The question for this part of the work was at what biaxial strain in the (001) plane the minimum direct gap of HfTi3O8 (C222) comes to 3.727 eV, within 0.007 eV. We answered it with HSE06 calculations in VASP. All calculations start from structures that had previously been relaxed with PBEsol. The set of settings we were able to run comprises -3, -2, -1 and 0 % and nothing else.

The search opened with a run at 0 %, which gave 3.770 eV. After the first run, made at an extreme of the range, came out too high, the direction of the search was fixed, and the following run at −2 % produced 3.684 eV. Following a straight line through the previous two results, we expected to meet the target at about −1.0 %. The closest available setting, −1 %, gave 3.729 eV. That is close enough to the target of 3.727 eV, and no further runs were needed.